Screening crystals of space group P3m1 for a target maximum zone-centre phonon frequency without LO shift

The target is a maximum zone-centre phonon frequency without LO shift of 496.3 cm⁻¹, within 20.0 cm⁻¹. There are 13 crystals of space group P3m1 to choose from. Each is calculated in turn with PBE in VASP 6.6.1.

The bulk modulus of every candidate is known from earlier calculations. We list them below.

| candidate | bulk modulus (GPa) |
|---|---|
| LuY2Ni3Sb3 | 92.9 |
| Ga3In3AsP5 | 62.8 |
| Mg3Se2S | 48.4 |
| Hg4TeSe2S | 40.7 |
| Al3NiPt | 140.4 |
| GdLuO3 | 141.6 |
| MgHgSe2 | 43.5 |
| TaNbN | 251.8 |
| Al2GaSb3 | 48.0 |
| AlBPN | 164.5 |
| HgSiAsN | 74.9 |
| MgSnAs2 | 43.2 |
| In2CO | 96.1 |

For crystals of space group P3m1, earlier results link the bulk modulus and the maximum zone-centre phonon frequency without LO shift. A higher bulk modulus mostly means a higher maximum zone-centre phonon frequency without LO shift. The choice of candidates follows this rule.

1. We start with Ga3In3AsP5, which gives 355.3 cm⁻¹.
2. This is under the target. Next is LuY2Ni3Sb3, with a higher bulk modulus of 92.9 GPa. The result is 205.8 cm⁻¹.
3. LuY2Ni3Sb3 does not follow the rule of thumb. Its result lies further from the target, which shows that the bulk modulus is not all that counts. The search continues. Since the value is too low, we move to a higher bulk modulus. The candidate is AlBPN (164.5 GPa), which gives 826.9 cm⁻¹.
4. Joining the last two results by a straight line points to a bulk modulus near 126.4 GPa. Al3NiPt is nearest among those left, with 140.4 GPa, and gives 371.8 cm⁻¹.
5. A linear estimate from the last two results gives a bulk modulus of about 147.0 GPa. The closest remaining candidate is GdLuO3, at 141.6 GPa. It gives 496.9 cm⁻¹.

The value fits the target within the tolerance. The search ends after five runs.